**Ti2AlN (P6_3/mmc): finding the biaxial strain in the (0001) plane for a given mean nearest-neighbour distance**

Find the biaxial strain in the (0001) plane that brings the mean nearest-neighbour distance of Ti2AlN (P6_3/mmc) to 2.253 Å within 0.001 Å. Calculations use PBEsol in Quantum ESPRESSO 7.5. We may carry out runs at -0.5, 0, +0.5 and +1 % and at no intermediate or additional settings.

At 0 % the result is 2.249 Å. So far the result is too low, and stretching a crystal usually moves its atoms apart. This points to +1 %, where we obtain 2.256 Å.

Linearly, the target would lie at about +0.57 %. The closest setting available is +0.5 %. It gives 2.253 Å. That is close enough to the target, so we stop here.